The aim here is to find the biaxial strain in the (001) plane at which Si4GeSnO12 (C2) has a density of 3.37 g/cm³, within 0.01 g/cm³, using rigid-ion Morse calculations in LAMMPS. Only the settings -2.4, -1.6, -0.8 and 0 % are available for runs in this workflow.

We start at 0 %, which gives 3.23 g/cm³. At this point the result is too low. It is known that stretching a crystal usually lowers its density, so the search moves to −0.8 %, obtaining 3.28 g/cm³. Drawing a straight line through the two most recent points suggests about −2.24 %. The closest setting that can be used is −2.4 %, yielding 3.37 g/cm³. This lies within the tolerance, so the search ends.